NiPt3 (Cu3Au type): adjusting shear strain between [110] and [001] to reach a set minimum optical phonon frequency

The minimum optical phonon frequency of NiPt3 (Cu3Au type) should come to 115.9 cm⁻¹, within 0.6 cm⁻¹. The shear strain between [110] and [001] that achieves this is sought with PBEsol in the unnamed code. The available settings are 0, +2.25, +4.5 and +6.75 %, and nothing in between can be run.

Run one: 0 %, giving 123.6 cm⁻¹. Already at an end of the range, the first run gave a value that is too high. That leaves settings on one side only. Next is +4.5 %, which gives 115.6 cm⁻¹. Here the search ends, since the result is within the tolerance. For exactly 115.9 cm⁻¹, interpolation between runs gives about +4.33 %.